### Worked example: finding the pressure at which Mn4FeCo4Ni4Cu3 (I4mm) reaches a chosen density

In this exercise we ask at which pressure the density of Mn4FeCo4Ni4Cu3 (I4mm) reaches 8.527 g/cm³, within 0.020 g/cm³. We answer it with PET-OMat-S calculations in UPET. Only the settings 0, 2.5, 5 and 10 GPa are open to us, so we work with these.

We start at 0 GPa. The result is 8.395 g/cm³. The value so far is too low. Since pressure raises the density, the next setting should be 5 GPa. It gives 8.632 g/cm³. A straight line through the last two runs reaches the target at about 2.8 GPa. The nearest available setting is 2.5 GPa, and it gives 8.518 g/cm³. This is within the tolerance, so the search ends here.